Which of the crystals that contain manganese has the wanted mean nearest-neighbour distance

Of 12 crystals that contain manganese, I want the one whose mean nearest-neighbour distance is 2.543 Å, within 0.030 Å. Calculations with PBEsol in VASP 6.6.1 are done for one candidate at a time.

The following table gives the known mean atomic mass for every candidate.

\begin{tabular}{lr}
\hline
candidate & mean atomic mass (u) \\
\hline
MgMn3Te4 (P-4m2) & 87.4 \\
MnSbS2Br (C2/m) & 64.1 \\
CsMnSb (P4/nmm) & 103.2 \\
CaMnC2O6 (R-3) & 21.5 \\
MnWAsP (P3m1) & 86.2 \\
Mn2Ag2SbAs (P4mm) & 87.0 \\
Mn6NiIrN2 (P4/mmm) & 60.9 \\
CsMn2P2 (I4/mmm) & 60.9 \\
MnPd2 (Pnma) & 89.3 \\
MnAl5Co2NiPt (Pm) & 56.1 \\
LiMnSb2 (P4/nmm) & 76.3 \\
MnFe6Ge (P4/mmm) & 57.8 \\
\hline
\end{tabular}

For crystals that contain manganese, earlier results suggest that a higher mean atomic mass mostly goes with a larger mean nearest-neighbour distance, and the choice of candidates follows this. The first candidate is MnAl5Co2NiPt, and its mean nearest-neighbour distance comes out as 2.473 Å. The value falls short, so I move to CsMn2P2, where the mean atomic mass is higher (60.9 u). It gives 2.510 Å. Since the value is too low, a higher mean atomic mass is needed. MnSbS2Br has 64.1 u and gives 2.522 Å. This is the crystal that was looked for, so the search ends here.